Which of 11 crystals that contain titanium has a transverse speed of sound of 3.229 km/s, within 0.100 km/s? You calculate the transverse speed of sound for one candidate at a time with r2SCAN in VASP 6.6.1.

Previous calculations supply the volume per atom of all candidates, listed below.

```
candidate           volume per atom (Å³)
ZrTiCN (P4/mmm)                     11.4
TiSiO4 (Cmmm)                        9.1
TiCdN2 (I-42d)                      14.0
TiN (WC type)                        9.8
Ti3AlC2 (P6_3/mmc)                  12.7
TiCo2Sn (Heusler)                   13.9
TiGeO4 (F-43m)                      22.9
Ti3SnC (Pm-3m)                      15.2
TiTaSi4 (F222)                      14.2
Sr2Ti2O5 (P4/mmm)                   13.1
Ba2TiMoO6 (Fm-3m)                   13.0
```

Among crystals that contain titanium, those with a larger volume per atom mostly have a lower transverse speed of sound in earlier results, and this guides our choice.

First you compute TiCdN2 and get 2.970 km/s. That is too low, so the next candidate has a smaller volume per atom: Sr2Ti2O5, with 13.1 Å³. It gives 4.159 km/s. The last two points suggest, on a straight line, a volume per atom of roughly 13.8 Å³. Among the remaining crystals TiCo2Sn is closest, at 13.9 Å³. Its result is 3.281 km/s. The value is close enough to 3.229 km/s, so this crystal is the answer.